We want to find the strain along [1-100] under uniaxial stress at which Zn3Se2S (P3m1) has a volume per atom of 21.37 Å³, to within 0.01 Å³. The calculations are done with PBEsol in VASP. For this question, only the settings -0.5, 0, +0.5 and +1 % are open to us in the runs.

Run 1 is made at 0 %. Result: 21.32 Å³. Known from physics: stretching a crystal usually gives it more volume. With the current value too low, the search moves to +0.5 % and obtains 21.37 Å³. This lies within the tolerance around the target of 21.37 Å³, so the search ends after two runs.